The task: find which of 10 crystals of space group P6_3/mmc reaches a volume per atom of 18.38 Å³, within 0.50 Å³, calculating one candidate at a time with optB88-vdW in CP2K.

The candidates and their known mean atomic mass are as follows:

```
candidate  mean atomic mass (u)
LiTaTe2                     111
NaAuTe                      116
WSe2                        114
WS2                          83
GaInO3                       47
PbTiO3                       61
AlAuO2                       64
Ag                          108
LiH                           4
BP                           21
```

For crystals of space group P6_3/mmc, earlier results link a higher mean atomic mass to a larger volume per atom in most cases, which guides the choice of candidate.

For GaInO3, the first candidate, the volume per atom is 12.06 Å³. That is too low, so a crystal with a higher mean atomic mass comes next: WS2, with 83 u. It gives 18.38 Å³. Being close enough to 18.38 Å³, this crystal ends the search.